**Search over share of Li replaced by Na for the target lattice parameter a of LiH (rock salt)**

This memo records a search for the share of Li replaced by Na at which LiH (rock salt) has a lattice parameter a of 3.99 Å, within 0.04 Å, using MS2 in GPAW. The accessible settings are limited to 0, 25, 50, 75 and 100 %.

Starting at 75 %, the calculation gives 4.62 Å. With the value too high and no direction yet known, the next setting is 100 %. Result: 4.77 Å. The result moved away from the target, so the search reverses to 50 %, which gives 4.45 Å. The result moved toward the target but did not reach it, so the search continues to 25 %, which gives 4.24 Å. The step was too small. Going further, to 0 %, gives 3.98 Å. This satisfies the tolerance, so no further runs are needed. Total: five runs. By interpolation between the runs, exactly 3.99 Å corresponds to about 1.0 %.

For reference, the runs described above are tabulated here in chronological order.

| share replaced (%) | a (Å) |
|---|---|
| 75 | 4.62 |
| 100 | 4.77 |
| 50 | 4.45 |
| 25 | 4.24 |
| 0 | 3.98 |